## A survey of crystals of 5 elements in pursuit of a target mean nearest-neighbour distance

Calculations with WC in SIESTA 5.4.2 are used to identify which of 15 crystals of 5 elements reaches a mean nearest-neighbour distance of 2.030 Å, within 0.030 Å. The candidates are treated one at a time.

The mean atomic mass is already known for each candidate and is listed in the following table.

```
candidate,mean atomic mass (u)
TaFeGePbO6 (F-43m),61.26
AlGa2BP2N2 (Pm),33.40
YScGaInN4 (P2/m),46.80
MgZn2CdTe3Se (Pm),91.16
ZrHfCo4SiGe3 (Amm2),75.14
AlGaIn2Te3Se (Immm),98.51
AlGa2InAs2N2 (Pc),57.39
KCaCO3F (P-6m2),22.60
BaSrTiSnO6 (F-43m),48.75
Mg2ZnCdSeS3 (Cm),50.19
Li3AlGa2S3O3 (P1),27.62
GaIn5Sb4AsP (Cm),103.06
BaSrHfTiO6 (Pmmm),54.73
Al3Ga2InAs5P (Cm),61.73
KMg3ZnAsO3 (Amm2),33.37
```

Previous results for crystals of 5 elements reveal that the mean atomic mass and the mean nearest-neighbour distance tend to rise together, those with a higher mean atomic mass mostly having a larger mean nearest-neighbour distance. This helps to narrow the search. The first calculation, for Al3Ga2InAs5P, yields 2.453 Å. With the value above the target, Li3AlGa2S3O3 is chosen for its lower mean atomic mass of 27.62 u. Its result is 2.033 Å. This crystal fulfils the requirement, and no further candidates need to be examined.